The target is a density of 5.2 g/cm³, with a tolerance of 0.1 g/cm³, among 11 crystals that contain sulfur. Each candidate is calculated separately with r2SCAN in VASP. Here is the mean atomic mass for all candidates, which was known beforehand.

```
candidate	structure	mean atomic mass (u)
Al2TeS2	I4_1md	49.1
Zn3HgS4	P-43m	65.6
CsLiS	P6_3/mmc	57.3
Ba2Li2CS	P-6m2	55.4
Hf2Pt2SeS7	Cm	87.5
MgZnCd2S4	P3m1	55.3
Ag8S	F-43m	99.4
Ge3SeS2	P-3m1	60.2
NaYbS2	R-3m	65.0
MgCd3S4	Pm-3m	61.2
Ag3Bi2SbS6	P-3m1	88.0
```

For crystals that contain sulfur, earlier results link a higher mean atomic mass to a higher density in most cases. This is used to pick the next candidate. I started with Ba2Li2CS and got a density of 4.2 g/cm³. That is too low, so the next pick has a higher mean atomic mass: Zn3HgS4, with 65.6 u. It gives 5.2 g/cm³. That is within the tolerance, so this crystal is the one being looked for.